At which pressure does the density of TiCu (WC type) come to 6.583 g/cm³? The answer is found by calculations with MACE-MPA-0 in MACE. A deviation of up to 0.010 g/cm³ is accepted. The available settings are limited to 0, 1.5, 3 and 4.5 GPa.

The starting setting is 0 GPa. The calculated value there is 6.362 g/cm³. The value so far is too low. Since pressure raises the density, the next setting is taken from the side this points to. That setting is 1.5 GPa. It gives 6.439 g/cm³. Fitting a straight line to the last two runs gives an estimate of 4.3 GPa. The run is made at 4.5 GPa, the nearest available setting. The result is 6.588 g/cm³. The result matches the target of 6.583 g/cm³ within the tolerance. No further runs are needed.